Search among crystals of space group P2_1/c for a target longitudinal speed of sound

Target: a longitudinal speed of sound of 4.04 km/s, within 0.10 km/s. Candidates: 9 crystals of space group P2_1/c. Each is calculated in turn with SevenNet-0 in SevenNet 0.13.0. The table below gives the volume per atom of every candidate. These values come from earlier calculations.

```
candidate	volume per atom (Å³)
CaMgTe4	32.842
Na2CuSi2O6	13.464
HfO2	11.631
HfNbO4	12.555
Zn2SiSnO6	9.946
CdGeN2	14.460
Mg3N2O8	11.100
Rh2SiGe	14.770
HfMoO4	12.534
```

For crystals of space group P2_1/c, earlier results indicate that the longitudinal speed of sound is mostly lower where the volume per atom is larger. The search uses this to decide which candidate to try. Run 1 is HfMoO4. Its longitudinal speed of sound comes out as 5.92 km/s. This is too high. The next candidate is Rh2SiGe, whose volume per atom is larger, at 14.770 Å³. It gives 4.51 km/s. Too high. Next is a crystal with a larger volume per atom, CaMgTe4 at 32.842 Å³. Result: 2.95 km/s. Status: no match. Expected volume per atom range: 14.770 Å³ to 32.842 Å³, from the results so far and the search rule. Untried candidates in this range: none. Closest result: Rh2SiGe, with 4.51 km/s.